Screening crystals of space group R3m for a given Young's modulus

Using PET-OMAD-S in UPET 0.3.1, we calculate the Young's modulus of 12 crystals of space group R3m one by one until a value of 76.70 GPa, within 3.00 GPa, is found. Earlier calculations give the volume per atom for every candidate, as listed in the following table.

```
candidate    volume per atom (Å³)
Mg2Cd6Se5S3                  20.8
In4AsP3                      26.1
GePb4TeSe4                   27.9
Si5Pb3                       26.8
Cd2SeS                       26.4
MgZn4S5                      19.9
Al3BAs4                      20.6
CdPb3Se3S                    26.1
LaTlAsCl                     31.0
GaAl3As4                     22.9
HgSnTeSe                     26.4
YSc4In2N7                    12.0
```

The choice of candidates follows a trend from earlier results for crystals of space group R3m: a larger volume per atom mostly comes with a lower Young's modulus.

1. As the first candidate, Al3BAs4 has a Young's modulus of 102.84 GPa.
2. To lower the result, we select GaAl3As4, with a larger volume per atom of 22.9 Å³. Its value is 92.19 GPa.
3. This is above the target, so a crystal with a larger volume per atom is next: In4AsP3, with 26.1 Å³. It gives 77.21 GPa.

This matches the target of 76.70 GPa, so the search ends with this crystal.